### Target longitudinal speed of sound in crystals of space group I-4

Which of 14 crystals of space group I-4 has a longitudinal speed of sound of 4.38 km/s, within 0.10 km/s? We calculate the longitudinal speed of sound for one candidate at a time with LDA in GPAW.

The mean atomic mass is already known for each candidate:

```
candidate,mean atomic mass (u)
BPSe4,60
BaW2PbO8,70
Li2GaInTe4,89
HgAl2Se4,81
Al2CdSe4,69
ZnAl2Se4,62
WMoPb2O8,69
AlInCdSe4,81
LiIn2AgTe4,107
ZrHfGe2O8,45
Al2CuAgS4,44
ZnGaInSe4,81
Li2AlGaTe4,78
Mg2SiPbP4,51
```

For crystals of space group I-4, earlier results link the two properties. Those with a higher mean atomic mass mostly have a lower longitudinal speed of sound. The next candidate is chosen on this basis.

1. First we calculate AlInCdSe4. The longitudinal speed of sound is 3.52 km/s.
2. Below the target, so we move to a lower mean atomic mass. WMoPb2O8 has 69 u and gives 3.87 km/s.
3. A straight line through the last two results puts the target at a mean atomic mass of about 52 u. Among those left, Mg2SiPbP4 comes nearest (51 u). It gives 5.28 km/s.
4. By a straight line through the last two points, the target lies at a mean atomic mass near 62 u. We pick ZnAl2Se4, with 62 u. It gives 4.32 km/s.

This is the crystal the search looked for.